Target: a lattice parameter c of 4.1141 Å (tolerance 0.0030 Å) for Sr2HfSnO6 (P4/m), to be reached by adjusting the pressure. Method PBEsol, code Quantum ESPRESSO. Calculations are limited to 0, 4, 8 and 12 GPa.

The search begins at 0 GPa, which gives 4.1374 Å. The result so far is too high, and pressure usually shortens the lattice parameters. This points to 8 GPa. Result: 4.0923 Å. The last two results, joined by a straight line, reach the target at about 4.1 GPa. At 4 GPa, the nearest available setting, the result is 4.1137 Å. This is within the tolerance, and the search ends after three runs.

The runs are summarized below in the order in which they were performed.

```json
[
  {"pressure (GPa)": 0, "c (Å)": 4.1374},
  {"pressure (GPa)": 8, "c (Å)": 4.0923},
  {"pressure (GPa)": 4, "c (Å)": 4.1137}
]
```